Searching among point defects in crystals that contain nitrogen for a target change in volume per atom

This search goes through 10 point defects in crystals that contain nitrogen looking for a change in volume per atom of 2.054 % (tolerance 0.100 %). Each candidate is calculated on its own, using r2SCAN in the unnamed plane-wave code.

For a start, here is the distance to the site's neighbours of each candidate from earlier calculations.

| candidate | crystal structure | defect | mean distance to neighbours (Å) |
|---|---|---|---|
| Hf3TaNb2N6 | P3m1 | Zr-doped, cell of 48 atoms | 2.251 |
| Cu3N | ReO3 type | Si-doped, cell of 32 atoms | 2.322 |
| Ti3Nb2CN4 | Cm | W-doped, cell of 30 atoms | 2.178 |
| Sc3In2N5 | C2/m | Pb-doped, cell of 30 atoms | 2.408 |
| ZnGaNO | Pca2_1 | Se-doped, cell of 32 atoms | 2.373 |
| Ti2InN | P6_3/mmc | Zr-doped, cell of 32 atoms | 2.219 |
| Mg2PN3 | Cmc2_1 | 6.25% Sb | 2.415 |
| TiMoN2 | C2/m | W-doped, cell of 32 atoms | 2.130 |
| WMo3N4 | Cm | Zr-doped, cell of 32 atoms | 2.243 |
| NbMo2CN2 | P3m1 | B-doped, cell of 24 atoms | 2.229 |

Among point defects in crystals that contain nitrogen, a larger distance to the site's neighbours mostly goes with a larger change in volume per atom in earlier results. We use that to guide the choice.

Run 1 is W-doped Ti3Nb2CN4, and the change in volume per atom comes out as -0.570 %.

Below target. Next is Si-doped Cu3N, with a larger distance to the site's neighbours (2.322 Å). Result: -0.155 %.

Too low, so we chose Mg2PN3 with 6.25% Sb, with a larger distance to the site's neighbours of 2.415 Å. It gives 2.822 %.

Going by a linear estimate, the target sits at a distance to the site's neighbours of about 2.391 Å. We ran Pb-doped Sc3In2N5 (2.408 Å), the closest left, and got 1.997 %.

That settles it: this is the crystal we were looking for.